The volume per atom of Hf3Nb2C5 (R-3m) as we varied the biaxial strain in the (0001) plane

What we set out to find was the biaxial strain in the (0001) plane that brought the volume per atom of Hf3Nb2C5 (R-3m) to 12.480 Å³ within 0.020 Å³, using MACE-MPA-0 calculations in MACE. Only the settings 0, +0.8, +1.6 and +2.4 % are admissible for the calculations.

We opened with a run at 0 %. It returned 12.079 Å³. At this point the value was too low. We knew that stretching a crystal usually gives it more volume, so we moved to +0.8 %, which gave 12.208 Å³. The linear estimate from the last two runs put the target at about +2.49 %, so we went to +2.4 %, the nearest available setting. That gave 12.469 Å³. This result was close enough to the target of 12.480 Å³, and the search ended after three runs.

For reference, this is every run we made, listed in the order we made them.

| strain (%) | volume per atom (Å³) |
|---|---|
| 0 | 12.079 |
| 0.8 | 12.208 |
| 2.4 | 12.469 |